**How to pick, from bismuth-doped crystals, a crystal with a given change in volume per atom**

This search asks which of 9 bismuth-doped crystals reaches a change in volume per atom of 2.934 %, with a tolerance of 0.100 %. The calculations use PET-OMat-S in UPET 0.3.1 and treat the candidates one by one.

Before we start, it helps to look at what earlier calculations tell us. The following table gives the distance to the site's neighbours for each candidate.

```
candidate    crystal structure                      defect  mean distance to neighbours (Å)
MnRh2O4                 spinel  Bi-doped, cell of 28 atoms                             2.24
MgCd2Hg2Te5              I-4m2  Bi-doped, cell of 30 atoms                             2.86
Si4SnC5                    R3m  Bi-doped, cell of 40 atoms                             2.19
SiGe                      P2/m  Bi-doped, cell of 24 atoms                             2.68
In                         bcc  Bi-doped, cell of 32 atoms                             3.38
AlGa2As3                  P3m1  Bi-doped, cell of 24 atoms                             2.67
Ti5Sn3                P6_3/mcm  Bi-doped, cell of 32 atoms                             2.98
LaMg4Si3                P4/mmm  Bi-doped, cell of 32 atoms                             2.94
PbSe                 rock salt  Bi-doped, cell of 32 atoms                             3.03
```

A helpful pattern comes from earlier results for bismuth-doped crystals: when the distance to the site's neighbours is larger, the change in volume per atom is mostly smaller. We use this to decide where to look.

1. We begin with Bi-doped Ti5Sn3, whose change in volume per atom comes out as 0.526 %.
2. The result is too low. Following our rule, we turn to Bi-doped MnRh2O4, which has a smaller distance to the site's neighbours of 2.24 Å, and obtain 3.628 %.
3. This is too high, so we next try a crystal with a larger distance to the site's neighbours: Bi-doped AlGa2As3, whose distance to the site's neighbours is 2.67 Å. It gives 2.978 %.

With this result we have found the crystal we were after, and no further calculations are needed. In total, the search for 2.934 % took three runs.